At which biaxial strain in the (001) plane does the strain normal to the plane of Ge2N2O (Cmc2_1) reach -0.16 %, within 0.03 %? Calculations with PBEsol in VASP are used to answer this question. Within this study, a crystal can be computed at -1.6, -0.8, +0.8 and +1.6 % only.

A first calculation at -1.6 % yields 0.27 %. It is well established that a crystal that is stretched in a plane usually gets thinner across it. As the current result was too high, the setting -0.8 % was the sensible next choice, and it returned 0.14 %.

A linear estimate from the two most recent results points to roughly +1.05 %. The closest setting that can be used is +0.8 %, and it yields -0.17 %. This meets the target within the tolerance, and three runs were needed in all.

For reference, all of the runs discussed so far are collected in the following table, in the sequence in which they were made.

```
strain (%),normal strain (%)
-1.6,0.27
-0.8,0.14
0.8,-0.17
```